This search looks for the share of Ga replaced by Al at which the band gap of Ga3InSbAs3 (Cm) comes to 0.56 eV, within 0.04 eV. Each run uses PBEsol in GPAW. Only the values 0, 33.3, 66.7 and 100 % can be sampled in the calculations.

A first run at 100 % yields 0.73 eV. Run one used the outermost setting, and the value came out too high. The remaining settings are all on one side. The search moved to 33.3 %. This run gave 0.29 eV. The last two runs, joined by a straight line, point to about 74 %. At 66.7 %, the nearest available setting, the result is 0.54 eV. The value is within the tolerance. No further runs are needed. The search took three runs.